**Substitution energy across antimony-doped crystals: looking for a match**

I want to find which of 13 antimony-doped crystals has a substitution energy of 2.1 eV, within 0.1 eV. I calculate the substitution energy for one candidate at a time with MACE-MPA-0+D3(BJ) in MACE 0.3.16.

Listing the change in volume per atom of each candidate, taken from calculations done before:

```
candidate   crystal structure                                                             defect  change in volume (%)
ScTaSi2O8               I-4m2                                         Sb-doped, cell of 36 atoms                   3.9
HfSn2SeS5                P3m1                                         Sb-doped, cell of 36 atoms                   0.2
CdCuAgSiS4                I-4                                         Sb-doped, cell of 32 atoms                   1.1
Ga4As3P                 P-43m                                         Sb-doped, cell of 32 atoms                   2.1
ZrSnSe2S2                P3m1                                         Sb-doped, cell of 24 atoms                   0.2
Mo2Se3S                  P3m1                                         Sb-doped, cell of 24 atoms                   0.5
Cs2SnI5Br                I4mm                                         Sb-doped, cell of 36 atoms                   1.0
WSeS                    P-6m2                                         Sb-doped, cell of 36 atoms                   1.4
Cd3TeSeS                   Cm                                         Sb-doped, cell of 24 atoms                  -0.3
PtSnSe2S2                P3m1                                         Sb-doped, cell of 24 atoms                   0.0
Pd3P2S8                 P-3m1                                         Sb-doped, cell of 26 atoms                   2.4
Mg3ZnGe2O8               R-3m                                         Sb-doped, cell of 28 atoms                   3.2
MgZnO2                 P4/mmm  Sb-doped, +3% biaxial strain in the (001) plane, cell of 32 atoms                   2.9
```

Among antimony-doped crystals, a larger change in volume per atom has mostly gone with a higher substitution energy in earlier results, so I let that guide the choice.

1. First run: Sb-doped HfSn2SeS5, with a substitution energy of 1.4 eV.
2. That falls short, so I went to a larger change in volume per atom with Sb-doped Cs2SnI5Br (1.0 %): 0.6 eV.
3. Sb-doped Cs2SnI5Br went the wrong way, contrary to the rule of thumb. Clearly the change in volume per atom is not the only factor. To bring the value up I chose Sb-doped Ga4As3P, whose change in volume per atom of 2.1 % is larger. Its result is 0.7 eV.
4. The result is below the target, so I picked Sb-doped Mg3ZnGe2O8, with a larger change in volume per atom of 3.2 %. Result: 2.2 eV.

Close enough to 2.1 eV. This is the one.